# Finding the biaxial strain in the (0001) plane for a set mean nearest-neighbour distance in MoTeS (P-3m1)

Here, LDA calculations in CP2K locate the biaxial strain in the (0001) plane that gives MoTeS (P-3m1) a mean nearest-neighbour distance of 2.5021 Å to within 0.0010 Å. Runs are possible at -0.8, 0, +0.8 and +1.6 % only.

A first run at -0.8 % returns 2.4988 Å. The value so far is too low. Since stretching a crystal usually moves its atoms apart, the search moves to 0 %, which gives 2.5041 Å. The search ends without a match. The results for -0.8 % and 0 %, two adjacent settings, enclose 2.5021 Å but both miss the tolerance. Of the two, 0 % comes closest with 2.5041 Å. Interpolating linearly between them gives an estimate of about -0.30 %.